Which of 11 crystals of two elements has a longitudinal speed of sound of 5.13 km/s within 0.10 km/s? To answer this, candidates were calculated one after another using MACE-MPA-0 as implemented in MACE 0.3.16.

The table below lists the candidates together with their mean atomic mass, which is known in advance.

| candidate | structure | mean atomic mass (u) |
|---|---|---|
| Pt3Ru2 | R-3m | 157 |
| InAs | zinc blende | 95 |
| AlB2 | P6/mmm | 16 |
| FeRu7 | Fm-3m | 95 |
| Cr2N | P-31m | 39 |
| Hf8O13 | R-3 | 78 |
| Mn3Co5 | P3m1 | 57 |
| Co2Cu | CdI2 type | 60 |
| TiMo2 | CdI2 type | 80 |
| NiCu4 | R-3m | 63 |
| Al3Te4 | Fd-3m | 84 |

Among crystals of two elements, a higher mean atomic mass has in earlier results mostly gone with a lower longitudinal speed of sound. The selection of candidates was guided accordingly.

The calculation for Co2Cu, the first candidate, gives 5.74 km/s. The value lies above the target. The next candidate, Hf8O13, has a higher mean atomic mass of 78 u and yields 4.67 km/s. A linear estimate from the two most recent results places the target near a mean atomic mass of 70 u. The nearest remaining candidate is NiCu4, with 63 u, which yields 4.94 km/s. After three runs, the search was stopped without a match. On the basis of the results obtained and the rule used to guide the search, the crystal sought should have a mean atomic mass between 60 u and 63 u, but none of the untried candidates falls within this range. The closest value found was that of NiCu4, at 4.94 km/s.